Goal: find the strain along [11-20] under uniaxial stress at which the transverse strain of AlInP2 (R3m) reaches -0.39 %, within 0.06 %. Calculated with SevenNet-l3i5 in SevenNet 0.13.0. The available settings are -2.4, -1.2, +1.2 and +2.4 %. Nothing in between can be run.

First calculation at -1.2 % gives 0.27 %. Value too high at this point. A crystal that is stretched in one direction usually shrinks across it, so we try +1.2 % next. The run gives -0.28 %. Step helped, but too small. Continued to +2.4 %. Value: -0.57 %. No setting meets the target. The target of -0.39 % lies between the results for +1.2 % and +2.4 %. Neither result is within the tolerance. The closest is +1.2 %, with -0.28 %. A straight line between the two results reaches -0.39 % at about +1.7 %.